We looked for a crystal with a density of states near the Fermi level of 1.75 states/eV per atom, give or take 0.05 states/eV per atom, among 8 crystals of space group R-3m that contain platinum. Candidates were calculated one by one with SCAN in VASP. For the structures, we relied on a prior relaxation with PBE. Here is the mean atomic mass of every candidate, known beforehand:

```json
[
  {"candidate": "Fe4Ni2Pt", "mean atomic mass (u)": 76.55},
  {"candidate": "CoPtSi4", "mean atomic mass (u)": 61.06},
  {"candidate": "Pd2Pt3", "mean atomic mass (u)": 159.62},
  {"candidate": "Co2PtRh", "mean atomic mass (u)": 103.96},
  {"candidate": "NiPt", "mean atomic mass (u)": 126.89},
  {"candidate": "PdPt4", "mean atomic mass (u)": 177.35},
  {"candidate": "MgPtO2", "mean atomic mass (u)": 62.85},
  {"candidate": "CuPt", "mean atomic mass (u)": 129.31}
]
```

For crystals of space group R-3m that contain platinum, earlier results point to a rule: a higher mean atomic mass usually means a higher density of states near the Fermi level. That guides the choice of candidates. The search begins with MgPtO2, at 0.80 states/eV per atom. The result is below the target, so the next candidate should have a higher mean atomic mass. CuPt, with 129.31 u, comes out at 0.52 states/eV per atom. The rule of thumb fails for CuPt, whose result is further from the target. So the mean atomic mass alone isn't enough, and the search continues. Since that is too low, we pick PdPt4, whose mean atomic mass is higher at 177.35 u. Its result is 1.72 states/eV per atom. That fits, so the search stops with this crystal.